# Finding a chosen isotopically pure lattice thermal conductivity at 300 K in one of the crystals of space group P4/nmm

Search over 9 crystals of space group P4/nmm. Target isotopically pure lattice thermal conductivity at 300 K: 1.3 W/(m K) within 0.1 W/(m K). Each candidate is a separate PBEsol calculation in GPAW. The mean atomic mass is already known for every candidate:

```
candidate  mean atomic mass (u)
CsKS                      68.02
NaMgAs                    40.74
KLiTe                     57.88
LiBeAs                    30.29
NaLiTe                    52.51
CsNaS                     62.65
RbCaAs                    66.82
KNaTe                     63.23
CsLiSe                    72.94
```

Known trend for crystals of space group P4/nmm: as mean atomic mass rises, isotopically pure lattice thermal conductivity at 300 K mostly falls. The choice of candidates follows this.

First: LiBeAs. Result: 10.1 W/(m K). The result is above the target. CsLiSe has a higher mean atomic mass (72.94 u) and is tried next. It gives 1.3 W/(m K). This is the crystal the search was for. The search ends.